We calculate the effective hole mass of 11 crystals of space group Pm one after the other with r2SCAN in VASP 6.6.1, until a value lies within 0.030 mₑ of 0.993 mₑ. Crystal structures were taken from earlier PBEsol relaxations. Earlier calculations already provide the band gap for each candidate. These values are:

| candidate | band gap (eV) |
|---|---|
| Ag2SeC2SN2 | 2.337 |
| Al8SbAs7 | 1.639 |
| Ag6AsPS8 | 0.917 |
| Cu2SeC2SN2 | 2.223 |
| Mg2ZnAl2Si3N8 | 2.604 |
| MgZn2Al2Si3N8 | 2.553 |
| La3Lu4YO12 | 4.858 |
| Au2SeC2SN2 | 2.011 |
| AlGaIn2Se4 | 1.076 |
| Fe2TeS3 | 0.397 |
| ZrSiGeSnO8 | 2.528 |

Earlier results for crystals of space group Pm show that those with a larger band gap mostly have a larger effective hole mass. This guides the choice of candidates. The search begins with Cu2SeC2SN2, which gives 0.584 mₑ. That is too low, so a crystal with a larger band gap comes next: Mg2ZnAl2Si3N8, with a band gap of 2.604 eV. It gives 0.992 mₑ. This crystal fits the requirement within the tolerance, which completes the search after two runs.